Target: a volume per atom of 12.674 Å³ for Mg4CdO5 (I-4m2), within 0.009 Å³. The setting varied is biaxial strain in the (001) plane, and the volume per atom is calculated with PBEsol using Quantum ESPRESSO. Runs are available only at -2.4, -1.6, -0.8 and 0 %.

The first run, at 0 %, gives 12.717 Å³. The value so far is too high. Since stretching a crystal usually gives it more volume, the next run moves to −1.6 %, which gives 12.609 Å³. Drawing a straight line through the last two results puts the target near −0.64 %. At −0.8 %, the nearest setting available, the result is 12.668 Å³. Since this is within tolerance, the search ends after three runs.